I tried to determine the share of O replaced by Se at which Cu2O (Pn-3m) reaches a band gap of 1.36 eV, allowing a deviation of 0.04 eV. All runs were done with r2SCAN in the unnamed plane-wave code. I could only run the calculations at 0, 25, 50, 75 and 100 %.

I began with a run at 0 %, which gave 0.79 eV. Since I had started at one end of the range and the result was too low, I could only move in one direction. I chose 25 % next, and it gave 0.97 eV. The straight line through the two most recent points meets the target at about 79 %, so I chose 75 % as the nearest possible setting. This gave 1.45 eV. The target lay between the results at 25 % and 75 %, so I tried 50 %, which lies between them. It gave 1.36 eV. That is close enough to the target of 1.36 eV, and the search ended after four runs.

All of the runs from this section are summarised below in the order they were made.

```
share replaced (%)  band gap (eV)
0                            0.79
25                           0.97
75                           1.45
50                           1.36
```